Selection of a crystal from crystals that contain titanium by its volume per atom

Using rVV10 in the unnamed plane-wave code, we compute the volume per atom of 12 crystals that contain titanium one by one until a candidate reaches 35.007 Å³ within 0.600 Å³. All candidates come with a known mean atomic mass, given in the following table.

```
candidate    structure  mean atomic mass (u)
HfTiS6              Pm                    52
TiSnSe4           P3m1                    80
TiCrI6              R3                   108
Zr4Ti4Ag3Hg       I4mm                    90
TiMo2Sn2S10      P-3m1                    53
Ba2TiRuO6       P4/mmm                    52
ZrTiS6              Pm                    41
TiGaS2Br2         Pmm2                    57
TiMo3Te4S4        P3m1                    81
TiFeI6              R3                   108
TiS2         CdI2 type                    37
Zr2TiTe6          C2/m                   111
```

For crystals that contain titanium, a higher mean atomic mass mostly goes with a larger volume per atom in earlier results. We use this trend to choose the next candidate. Our first calculation, for TiS2, gives 19.536 Å³. A higher mean atomic mass should raise the result, so we calculate TiCrI6, with 108 u, and find 34.882 Å³. With this result inside the tolerance, the search identifies this crystal and concludes after two runs.